The biaxial strain in the (0001) plane required for a given volume per atom of GaInP2 (P3m1)

Calculations with PBEsol in VASP 6.6.1 are used to find the biaxial strain in the (0001) plane at which the volume per atom of GaInP2 (P3m1) comes to 22.932 Å³, allowing a deviation of 0.050 Å³. It should be understood that results can be obtained solely at -1.5, -0.75, 0, +0.75 and +1.5 %.

The first run, at 0 %, gives 22.681 Å³. The value obtained so far is too low. Since stretching a crystal usually gives it more volume, the next run is made at +1.5 %, which gives 23.208 Å³. On a linear estimate from the preceding two runs, the target should be met near +0.71 %. The next run is at +0.75 %, the nearest setting available, and gives 22.944 Å³. The result is thus close enough to the target, and the search is complete after three runs.